Searching crystals of space group R32 for a target product of resistivity and mean free path

Among 10 crystals of space group R32, we look for a product of resistivity and mean free path of 11.9 ×10⁻¹⁶ Ω m² within 0.5 ×10⁻¹⁶ Ω m², computing each candidate with PBEsol in VASP.

Before the search starts, we list the volume per atom of each candidate from earlier calculations.

```
candidate	volume per atom (Å³)
TaAl5	15.997
InAu5	17.559
RhRu5	13.334
InCu5	12.889
TiAl5	15.987
InPd5	15.273
InAg5	17.314
Al5Mo	15.176
BeCd5	18.910
CoOs5	13.341
```

Among crystals of space group R32, a larger volume per atom mostly goes with a larger product of resistivity and mean free path, according to earlier results. We use this to pick the next candidate.

For InPd5, the first candidate, we obtain a product of resistivity and mean free path of 10.8 ×10⁻¹⁶ Ω m².

To raise the result, we pick TiAl5, whose volume per atom is larger at 15.987 Å³. The calculation gives 11.3 ×10⁻¹⁶ Ω m².

Drawing a straight line through the last two results, we expect the target at a volume per atom of about 16.844 Å³. The nearest candidate left is InAg5 (17.314 Å³), which yields 11.0 ×10⁻¹⁶ Ω m².

Against the rule of thumb, InAg5 takes us further from the target, so the volume per atom alone does not decide. The search goes on. Since the result is too low, we go to a larger volume per atom: InAu5, at 17.559 Å³, gives 10.3 ×10⁻¹⁶ Ω m².

The rule of thumb fails for InAu5, so more than the volume per atom matters here. We go on with the search. To raise the result, we pick BeCd5, whose volume per atom is larger at 18.910 Å³. The calculation gives 12.0 ×10⁻¹⁶ Ω m².

With its value inside the tolerance around the target of 11.9 ×10⁻¹⁶ Ω m², this crystal completes the search after five runs.